This section determines the biaxial strain in its plane at which W2Te3S (single layer) has a band gap of 1.427 eV, within 0.020 eV, using HSE06 in VASP. With PBEsol, the crystal structures had been relaxed prior to the calculations reported here. Runs are restricted to -1.5, 0, +1.5 and +3 %, and no intermediate settings can be computed.

With the first setting, −1.5 %, the value is 1.788 eV. A value that is too high, from a first run at an extreme setting, leaves settings on one side only. Next in line was +1.5 %, which gave 1.623 eV.

Still short of the target after a step in the right direction, the search moves on to +3 %, which gives 1.438 eV. With this, the search is complete after three runs.